Target volume per atom of CdHg4Te5 (I-4m2) and the corresponding biaxial strain in the (001) plane

Calculations with PBEsol in VASP 6.6.1 were used to find the biaxial strain in the (001) plane at which CdHg4Te5 (I-4m2) attains a volume per atom of 33.717 Å³, within 0.040 Å³. Only the values -3.6, -2.4, -1.2 and 0 % can be sampled in the calculations.

The search was begun at -1.2 %, where 34.305 Å³ was obtained. The result up to this point was too high. This, together with the fact that stretching a crystal usually gives it more volume, led to -2.4 % being calculated next, and 34.017 Å³ was obtained. According to a straight line through the two latest results, the target lies at about -3.7 %. At -3.6 %, the nearest possible setting, 33.706 Å³ was obtained. With this, the target was reached to within the tolerance after three runs in total.